Setting the band gap of Ti2SnPb3O9 (P4mm) through the biaxial strain in the (001) plane

For Ti2SnPb3O9 (P4mm), the aim is to find the biaxial strain in the (001) plane at which the band gap becomes 1.30 eV, within 0.02 eV. This was done with LDA, using CP2K. The relaxation of the structures was done separately, with r2SCAN, before these calculations. Keep in mind that we can run it at -2.4, -1.6, -0.8 and 0 %, and at no other setting.

The first run, at 0 %, gave 1.56 eV. Next comes −0.8 %, with a result of 1.54 eV. The reason for this choice is that the first run, at an end of the available settings, gave a value that was too high, which leaves only one side open. That step went the right way but not far enough, so the next run was at −1.6 %, further on. It gave 1.29 eV. This result is close enough to 1.30 eV, so no further runs are needed. The search took three runs in total.